To find the biaxial strain in the (0001) plane giving GaN (wurtzite) an in-plane stress of -3.034 GPa (tolerance 0.500 GPa), a series of PBEsol calculations was run in VASP. Permitted settings for the runs: -1, -0.5, +0.5 and +1 %.

The search starts at -0.5 %, with a result of -2.188 GPa. The current result is too high. Since more stretching needs more tensile stress, the next run uses -1 %, on the side this indicates. It gives -4.454 GPa. Settings -1 % and -0.5 % are adjacent among those available, and the target of -3.034 GPa lies between their results. Neither result is within the tolerance. The closest is that of -0.5 %, at -2.188 GPa. Linear interpolation between the two results reaches -3.034 GPa at about -0.69 %.